# Selecting from crystals that contain chlorine by elastic constant C44

Which of 13 crystals that contain chlorine has an elastic constant C44 of 14 GPa, within 1 GPa? We calculate the elastic constant C44 with PET-OMAD-S in UPET, one candidate at a time. The starting point is the volume per atom of each candidate, which earlier calculations supply as follows.

| candidate | volume per atom (Å³) |
|---|---|
| ScH2Cl (P6/mmm) | 13.1 |
| Mg4PCl5 (P-62m) | 24.1 |
| TlCl (rock salt) | 31.7 |
| MgZr2N3Cl (P4/mmm) | 13.5 |
| Na4TlBrCl4 (R-3m) | 24.6 |
| CsGeCl3 (R3m) | 29.8 |
| Cd4CCl4 (I4/mmm) | 18.6 |
| CsSnBrCl2 (P4/mmm) | 35.0 |
| SrNiCl6 (R-3m) | 23.0 |
| RbCl (CsCl type) | 29.4 |
| K2NiCl4 (P4/mmm) | 27.8 |
| Cs2GeSnCl6 (P4/mmm) | 30.9 |
| Cd2AsCl (R3m) | 29.0 |

The choice of the next candidate follows a trend seen in earlier results for crystals that contain chlorine: a larger volume per atom mostly comes with a lower elastic constant C44.

We take TlCl first and obtain an elastic constant C44 of 2 GPa. Since the result falls short of the target, the next candidate has a smaller volume per atom. We take Na4TlBrCl4 (24.6 Å³) and find 17 GPa. From a linear estimate through the last two points, the target requires a volume per atom near 26.0 Å³. The nearest remaining candidate is K2NiCl4, at 27.8 Å³, which gives 6 GPa. After three runs, the search ends without a match. The results so far, together with the rule that guides the search, place the wanted crystal at a volume per atom between 24.6 Å³ and 27.8 Å³, but none of the untried candidates falls in that range. The closest result belongs to Na4TlBrCl4, at 17 GPa.